The target was a maximum atomic spin moment of 3.3 μB, with a tolerance of 0.1 μB, and the candidates were 8 crystals that contain platinum. Each run used AM05 in Quantum ESPRESSO and covered a single candidate.

Earlier calculations had given the mean nearest-neighbour distance for every candidate. These values are collected in the following table.

```
candidate   structure  mean nearest-neighbour distance (Å)
FePt             R-3m                                2.655
FeNi2Pt         P-3m1                                2.482
MnPt3      Cu3Au type                                2.731
Ni3Pt      Cu3Au type                                2.536
VPt3       Cu3Au type                                2.729
NiPt             R-3m                                2.598
CoPt        CsCl type                                2.565
FePt3      Cu3Au type                                2.721
```

Earlier data on crystals that contain platinum showed a larger mean nearest-neighbour distance mostly paired with a larger maximum atomic spin moment. The next candidate was chosen with this in mind.

The search started with NiPt. Its maximum atomic spin moment was 0.8 μB.

The value lay below the target, so the search moved to a larger mean nearest-neighbour distance. For MnPt3, with 2.731 Å, the calculation gave 3.7 μB.

The linear estimate from the last two runs was a mean nearest-neighbour distance of about 2.713 Å. Among the crystals left, FePt3, at 2.721 Å, was nearest, and its calculation gave 3.3 μB.

The result was within the tolerance of the target, which identified this crystal as the one sought.